### Search over share of Ge replaced by Si for the target mean nearest-neighbour distance of ZnGeP2 (P-4m2)

We looked for the share of Ge replaced by Si at which the mean nearest-neighbour distance of ZnGeP2 (P-4m2) comes to 2.3287 Å, allowing a tolerance of 0.0020 Å. Each run used PBEsol in the unnamed code. Calculations are available only at the following settings: 0, 33.3, 66.7 and 100 %.

The first run, at 66.7 %, gives 2.2924 Å. That is too low, and one run alone does not show which way to move, so a second run was made at 33.3 %. It gives 2.3048 Å. The last step went the right way but not far enough, so the next run is at 0 %, further on. It gives 2.3294 Å. That is close enough to the target of 2.3287 Å, and the search ends. To hit 2.3287 Å exactly, interpolation between the runs suggests a setting of about 0.9 %.